### The transverse speed of sound of crystals that contain cobalt and the selection of a candidate

The question was which of 14 crystals that contain cobalt had a transverse speed of sound of 2.468 km/s, within 0.030 km/s. The transverse speed of sound was calculated with MACE-MPA-0 in MACE, one candidate at a time. Earlier calculations had already given the volume per atom for every candidate. These values are collected below.

```
candidate          volume per atom (Å³)
Ta5Co11 (P4mm)                    12.77
La2CoO4 (I4/mmm)                  13.76
Co3Ge2Se2 (R-3m)                  15.05
FeCoW4B4 (C2/m)                   10.41
Co3AgW2 (R-3m)                    13.33
CoNi2Ru (P3m1)                    11.77
NbCo6W (P-6m2)                    11.91
Co2Pt2Si3Ge (Pm)                  13.85
Fe3Co5 (Pmm2)                     11.52
CoWGe (P3_112)                    13.38
FeCoPd2 (Cm)                      13.80
Co2W2BP (Pmn2_1)                  11.06
CoNi2RuSi8 (R-3m)                 13.72
ThCo2As2 (P4/nmm)                 16.40
```

Previous results had indicated that, among crystals that contain cobalt, a larger volume per atom usually meant a lower transverse speed of sound, and candidates were chosen with this in view. The first candidate was Co3Ge2Se2, whose transverse speed of sound came out at 2.571 km/s. The result exceeded the target, and a candidate with a larger volume per atom was chosen, ThCo2As2 at 16.40 Å³. This gave 2.459 km/s. This crystal matched the target, and the search was complete after two runs.